## Search over strain along [0001] under uniaxial stress for the target density of AgPt (WC type)

At which strain along [0001] under uniaxial stress does the density of AgPt (WC type) come to 16.186 g/cm³, within 0.010 g/cm³? Calculations with EAM in LAMMPS answer this. Only the settings 0, +0.75, +1.5 and +2.25 % can be run.

The search starts at +2.25 %, which gives 16.059 g/cm³.

The current value is too low. Since stretching a crystal usually lowers its density, the next run uses +1.5 %. It gives 16.125 g/cm³.

The last two runs, joined by a straight line, give an estimate of about +0.81 %. The next run is at +0.75 %, the nearest setting available, and gives 16.189 g/cm³.

This satisfies the tolerance, so no further runs are needed. Total: three runs.